Setting shear strain between [110] and [001] to reach a chosen maximum zone-centre phonon frequency without LO shift in BeTe (zinc blende)

For BeTe (zinc blende), the question is which shear strain between [110] and [001] yields a maximum zone-centre phonon frequency without LO shift of 482.7 cm⁻¹, within 0.9 cm⁻¹. The answer is sought through PBEsol calculations performed with the unnamed code. Calculations are available only at the following settings: 0, +2.25, +4.5 and +6.75 %.

The run at 0 % returns 470.1 cm⁻¹. An extreme setting was used for the first run, and the resulting value fell short of the target. The remaining settings all lie on one side of it. Of these, +2.25 % came next and gave 476.5 cm⁻¹. The straight line through the previous two results meets the target at about +4.4 %. Taking the nearest available setting, +4.5 %, the value obtained is 482.3 cm⁻¹. The value is sufficiently close to the target of 482.7 cm⁻¹, and the search is complete after three runs.